We look for the strain along [010] under uniaxial stress at which SiGe5Sn4 (Imm2) has a density of 4.990 g/cm³. A result within 0.006 g/cm³ of this counts as a match. All runs use PBE in the unnamed plane-wave code. The settings available to us are limited to -1.5, 0, +1.5 and +3 %, so the search has to stay within these values.

Our first calculation is at 0 %, and the result is 5.070 g/cm³.

The value so far is too high. We know that stretching a crystal usually lowers its density, so the next setting should lie on the side this points to. We try +1.5 %, which gives 5.030 g/cm³.

A linear estimate from the last two runs puts the target at about +3.0 %. The nearest setting we can use is +3 %, which gives 4.993 g/cm³.

Because this is within the tolerance, the search is finished after three runs.

Here is a summary of each run in this example, in the same order as they were carried out.

\begin{tabular}{lr}
\hline
strain (\%) & density (g/cm³) \\
\hline
0 & 5.070 \\
1.5 & 5.030 \\
3 & 4.993 \\
\hline
\end{tabular}